We looked for the thickness of a film with (110) faces at which Rb2Se (antifluorite) has an ionisation energy of 4.421 eV, to within 0.002 eV, using PBE0@PBE in GPAW 26.7.0. All calculations started from structures that had been relaxed with r2SCAN. Runs were only possible at 5.7, 11.5, 17.2 and 23 Å.

A first run was made at 11.5 Å and gave 4.387 eV. Too low. With only one point the direction was unclear, so we ran a second calculation at 5.7 Å, which gave 4.199 eV.

The last step went the wrong way, so the next run was at 23 Å, on the other side. It gave 4.426 eV. Since the target fell between the values at 11.5 Å and 23 Å, we tried 17.2 Å, which lies between them, and got 4.422 eV. With that, the target was met and the search was closed.